Among 14 crystals that contain arsenic, the aim was to find one whose effective electron mass is 0.276 mₑ, give or take 0.020 mₑ. Each candidate was calculated in turn with mBJ, using VASP 6.6.1. Bear in mind that the structures were relaxed with a different method, PBEsol, before these runs. Here are the band gaps of the candidates, as known from previous calculations:

| candidate | structure | band gap (eV) |
|---|---|---|
| AlGaInAs3 | P3m1 | 1.046 |
| AlGa2InSb2As2 | Pm | 0.693 |
| Al3Ga4As7 | P1 | 2.025 |
| Ca6AsPN2 | Pmn2_1 | 1.816 |
| Ga3As2P | P3m1 | 1.877 |
| GaAl3As4 | P3m1 | 1.888 |
| Al3InSb2As2 | Pm | 1.296 |
| Al4Ga2Sb3As3 | Cm | 1.057 |
| BeGeAsP | I2_12_12_1 | 1.291 |
| In3As2P | P3m1 | 0.833 |
| K4AgAuAs2 | C2/m | 1.877 |
| Al3As2P | P3m1 | 2.116 |
| AlAsO4 | P3_221 | 6.457 |
| Mg2AsI | P3m1 | 1.696 |

Within crystals that contain arsenic, earlier results point to a larger effective electron mass for those with a larger band gap in most cases, so I used that as a guide.

First up was In3As2P, at 0.067 mₑ. Too low, so I moved to a crystal with a larger band gap, namely Al3As2P (2.116 eV), which gave 0.363 mₑ. A linear estimate from the last two points suggests a band gap of roughly 1.739 eV. The closest remaining candidate is Mg2AsI at 1.696 eV, which gave 0.262 mₑ. So this is the crystal in question, and the search ended after three runs.